Search over number of layers for GeSe (Pnma). Goal: ionisation energy 4.903 eV ± 0.005 eV. Each run uses r2SCAN+rVV10 in VASP 6.6.1. All crystal structures come from a prior relaxation with rVV10. Runs are available only at 1, 2, 3 and 4 layers.

The search begins at 4 layers, with a result of 4.931 eV.

Run one sat at the edge of the available settings and came out too high. With one side left to search, 2 layers is next. Result: 4.905 eV.

This meets the target of 4.903 eV within tolerance, so no further runs are needed.